### Thickness of a film with (100) faces and the mean nearest-neighbour distance of NiCu (C2/m)

This section asks one question. What thickness of a film with (100) faces gives NiCu (C2/m) a mean nearest-neighbour distance of 2.4315 Å, within 0.0008 Å? Runs with PBEsol in Quantum ESPRESSO 7.5 settle it. Only the settings 4, 8.1, 12.1 and 16.2 Å are available for runs.

At 4 Å, the first run yields 2.4216 Å. The search started from an extreme setting. That run gave a value that was too low. All remaining settings therefore lie on one side. The next choice was 12.1 Å, which gave 2.4355 Å. The target falls between the values at 4 Å and 12.1 Å. A run at 8.1 Å, in between, gives 2.4312 Å. This matches the target within the tolerance, so the search ends after three runs.